### Which of the point defects in crystals that contain carbon reaches the wanted substitution energy

Which of 14 point defects in crystals that contain carbon has a substitution energy of 1.005 eV, within 0.200 eV? The candidates were calculated one at a time with PBEsol in VASP 6.6.1 to answer this.

Earlier calculations give the change in volume per atom of every candidate, and these values are collected in the following table.

| candidate | crystal structure | defect | change in volume (%) |
|---|---|---|---|
| Nb2Cr2CN | P4mm | W-doped, cell of 24 atoms | -0.7 |
| TaSi3Ge2C2 | Cm | Al-doped, cell of 24 atoms | 0.9 |
| Si5C3 | Pm | As-doped, cell of 32 atoms | -0.2 |
| MgAl2C2 | P-3m1 | Sn-doped, cell of 30 atoms | 3.2 |
| SiC5 | P3m1 | Al-doped, +0.75% biaxial strain in the (0001) plane, cell of 54 atoms | 1.6 |
| TiTa2C3 | P-3m1 | Ge-doped, cell of 24 atoms | 5.0 |
| NbAlWC | P6_3mc | Cd-doped, cell of 32 atoms | 1.2 |
| Si3Ge2C | P3m1 | P-doped, +2.25% biaxial strain in the (0001) plane, cell of 24 atoms | 0.5 |
| HfTaC2 | R-3m | W-doped, cell of 28 atoms | -0.6 |
| WSiC2 | P3m1 | As-doped, −0.5% biaxial strain in the (0001) plane, cell of 32 atoms | 1.9 |
| Si4PbC5 | P3m1 | As-doped, cell of 30 atoms | 4.8 |
| Si3Ge3C2 | P3m1 | Al-doped, cell of 32 atoms | 1.2 |
| VC | rock salt | P-doped, cell of 32 atoms | 3.4 |
| C | diamond | Ge-doped, cell of 54 atoms | 3.7 |

Since earlier results for point defects in crystals that contain carbon mostly pair a larger change in volume per atom with a higher substitution energy, candidates were chosen with this in mind.

Ge-doped C is taken first, and its substitution energy comes to 6.713 eV.

Being too high, the result leads to W-doped Nb2Cr2CN, a candidate with a smaller change in volume per atom of -0.7 %. Its calculation gives 1.031 eV.

This is the crystal the search was looking for, so no further candidates were examined.